At which pressure does the volume per atom of Hf4CN3 (I4/mmm) come to 11.54 Å³, within 0.03 Å³? Calculations with MACE-MPA-0 in MACE answer this. The settings that can be run are 0, 4, 8, 12 and 16 GPa, and nothing in between.

Starting at 0 GPa, the result is 11.77 Å³. So far the result is too high, and it is known that pressure lowers the volume per atom. The search therefore continues with 8 GPa and obtains 11.47 Å³. Between 0 GPa and 8 GPa the target must be crossed, so we run at 4 GPa and obtain 11.62 Å³. Between the neighbouring settings 4 GPa and 8 GPa, the results bracket 11.54 Å³, yet both miss the tolerance. Of the two, 8 GPa comes closest with 11.47 Å³. Interpolating linearly, the target would be reached near 6.1 GPa.